### CsSnI3 (cubic perovskite): finding the share of Sn replaced by Pb that gives the wanted volume per atom

For CsSnI3 (cubic perovskite), which share of Sn replaced by Pb gives a volume per atom of 51.49 Å³? A result within 0.10 Å³ counts. We find out with SevenNet-0 in SevenNet. Only a fixed set of settings can be run: 0, 33.3, 66.7 and 100 %.

The first run, at 0 %, gives 49.51 Å³. The first run sat at one end of the settings, and the value was too low. There is nowhere to go but the other way. So the next run uses 66.7 %, which gives 51.47 Å³. That falls within the tolerance. We are done after two runs.